To find a crystal among 15 crystals that contain niobium with a formation energy of -3.21 eV/atom (within 0.10 eV/atom), candidates were calculated one after another at the PBEsol level using VASP.

The mean nearest-neighbour distance of each candidate is known from earlier calculations and is listed in the following table.

\begin{tabular}{lrr}
\hline
candidate & structure & mean nearest-neighbour distance (Å) \\
\hline
NbVSi4 & C2/m & 2.5772 \\
NbMn2FeO6 & R3 & 1.9710 \\
Zr2Nb3C2N3 & R3m & 2.2241 \\
Nb4VN5 & I4/m & 2.1176 \\
NbAs2 & C2/m & 2.5976 \\
TaNbCu2O6 & R-3 & 1.9709 \\
ZrHfNbSe6 & P3m1 & 2.7445 \\
Lu2TiNbO7 & Cm & 1.9387 \\
Nb2SeS & P-6m2 & 2.5235 \\
Ta3Nb4WC4 & P3m1 & 2.1665 \\
NbWC & P3m1 & 2.1329 \\
TaNbCo5Ru & Pmm2 & 2.5438 \\
NbSiGeC & P3m1 & 2.0815 \\
LaNbO4 & P2\_1 & 1.9998 \\
Nb6AlGa & Pm-3 & 2.6162 \\
\hline
\end{tabular}

Earlier results for crystals that contain niobium show that those with a larger mean nearest-neighbour distance mostly have a higher formation energy. This guides the choice among the candidates.

We began with NbVSi4, whose formation energy comes out as -0.52 eV/atom. Being too high, this led us to a candidate with a smaller mean nearest-neighbour distance, namely Lu2TiNbO7 (1.9387 Å), for which the calculation gives -3.20 eV/atom. Since this lies within the tolerance, this crystal is the one that was looked for, and two runs were needed in all.